**Finding a crystal with a set surface energy among films with (11-20) faces**

Among 9 films with (11-20) faces, we look for one with a surface energy of 2.023 J/m² within 0.070 J/m². PET-MAD-S 1.6 calculations in UPET handle one candidate after the other.

The table below shows the mean nearest-neighbour distance of each candidate, as found in earlier calculations.

```
candidate        crystal structure    film  mean nearest-neighbour distance (Å)
CoPdO2(11-20)                 R-3m   4.3 Å                                 1.87
GaAgBrN(11-20)                 R3m   6.7 Å                                 2.12
PtAs(11-20)              NiAs type   3.9 Å                                 2.50
Al2GaAs3(11-20)               P3m1   6.0 Å                                 2.43
Zn3Se2S(11-20)                P3m1   6.0 Å                                 2.34
SnPb4Se5(11-20)               R-3m   4.4 Å                                 2.80
MoP(11-20)                 WC type   9.6 Å                                 2.41
ZnSnSbAs(11-20)                R3m  10.6 Å                                 2.56
K4PdPt(11-20)                 R-3m  10.7 Å                                 3.20
```

In earlier results, films with (11-20) faces whose mean nearest-neighbour distance is larger mostly show a surface energy that is lower. The choice of candidates relies on this.

The search begins with Al2GaAs3(11-20), which gives 0.838 J/m². The result falls short of the target. We pick CoPdO2(11-20), with a smaller mean nearest-neighbour distance of 1.87 Å, and obtain 2.010 J/m². That matches the target of 2.023 J/m² within the tolerance, and the search ends after two runs.